Finding the biaxial strain in the (11-20) plane at which SiSbAsO7 (P6_3) reaches a target density

Finding the biaxial strain in the (11-20) plane at which the density of SiSbAsO7 (P6_3) is 3.92 g/cm³, within 0.01 g/cm³, took several PET-MAD-S 1.6 calculations in UPET, which I describe below. Bear in mind that the calculations can be set up at 0, +0.8, +1.6 and +2.4 % and at no other settings.

My starting point was 0 %, and the result there was 4.06 g/cm³. The value so far was too high, and since stretching a crystal usually lowers its density, the next setting had to lie on the side that corrects this. I chose +1.6 %, which gave 3.97 g/cm³. A linear estimate from the last two runs gives roughly +2.49 %, and since +2.4 % is the nearest available setting, I ran that and obtained 3.93 g/cm³. Since this lies within the tolerance, the search was complete after three runs.